We want to find the biaxial strain in the (0001) plane at which AlInS3 (R3c) has an in-plane stress of -3.4 GPa, within 0.3 GPa. The runs are done with SevenNet-0, using SevenNet 0.13.0. We should keep in mind that runs can only be made at the following settings: -2, -1, +1 and +2 %.

A first run at +2 % yields 3.0 GPa. The value so far is too high. Since more stretching needs more tensile stress, the next setting should lie on the side this indicates, and so we take -1 %, which gives -1.7 GPa. If we draw a straight line through the last two points, it meets the target near -2.1 %. We take -2 %, the closest setting we have, and obtain -3.4 GPa. That meets the tolerance, and we can stop after three runs.